The question was at which strain along [001] under uniaxial stress the density of Nb3Sb (Pm-3n) reaches 9.176 g/cm³, to within 0.010 g/cm³. I've tried to answer it with PBEsol calculations in VASP. Bear in mind that the only settings available for runs are -2, -1, 0, +1 and +2 %.

To begin with I did a run at 0 % and got 9.273 g/cm³. So far the value had come out too high. As stretching a crystal usually lowers its density, the sensible next step was +1 %, and that run gave 9.225 g/cm³. A straight line through the last two runs reaches the target at about +2.0 %. The nearest available setting is +2 %, which gave 9.177 g/cm³. That falls within the tolerance, so no further runs were needed.

The table below gathers all of those runs, in the order they were made.

```
strain (%),density (g/cm³)
0,9.273
1,9.225
2,9.177
```